Identifying a crystal with a given work function among sheets that contain niobium

Which of 13 sheets that contain niobium has a work function of 5.911 eV (tolerance 0.050 eV)? Candidates are evaluated sequentially with rev-vdW-DF2 in VASP. Previously calculated mean nearest-neighbour distances for all candidates are as follows.

| candidate | form | mean nearest-neighbour distance (Å) |
|---|---|---|
| NbCrTe4 | single layer | 2.719 |
| HfNbTe2Se2 | 2 layers | 2.698 |
| NbSbSe4 | single layer | 2.609 |
| NbSe2 | single layer | 2.608 |
| NbBiCl | 4 layers | 2.708 |
| NbWTe4 | 2 layers | 2.745 |
| TaNbPdS6 | 2 layers | 2.409 |
| NbS2 | turned 180°, S over S | 2.476 |
| Nb2PdS6 | single layer | 2.408 |
| NbCrSe4 | 2 layers | 2.512 |
| NbWS4 | single layer | 2.427 |
| ZrNbTe2S2 | single layer | 2.614 |
| NbSnS4 | 2 layers | 2.478 |

Among sheets that contain niobium, previous calculations indicate that those with a larger mean nearest-neighbour distance mostly have a smaller work function, which is used to select the next candidate.

The search starts with NbWTe4: 5.189 eV. The result is too low. Next is a crystal with a smaller mean nearest-neighbour distance: NbSe2, with 2.608 Å. It gives 5.737 eV. The last value lies below the target. Moving to a smaller mean nearest-neighbour distance, NbSnS4 (2.478 Å) is calculated, and 5.908 eV is obtained. This crystal meets the criterion. The search ends after three runs.